## Finding the biaxial strain in the (0001) plane that gives ZnNiSn2 (P-3m1) a target volume per atom

This workflow looks for the biaxial strain in the (0001) plane that brings the volume per atom of ZnNiSn2 (P-3m1) to 19.59 Å³, with a tolerance of 0.05 Å³. The calculations use PBE in the unnamed plane-wave code. Calculations are possible at -3, -2, -1 and 0 %. Settings in between these values are not covered.

At 0 %, the first calculation gives 19.75 Å³. Because stretching a crystal usually gives it more volume, and the value so far is too high, the workflow moves to -2 %. This run gives 19.22 Å³. From the last two runs, a linear estimate puts the target at about -0.6 %. The run is made at -1 %, the nearest available setting, and gives 19.48 Å³. Since -1 % and 0 % are neighbours among the available settings and their results bracket 19.59 Å³ without either being within the tolerance, no setting satisfies the search. The best available is -1 %, at 19.48 Å³. Linear interpolation gives about -0.6 % for the target.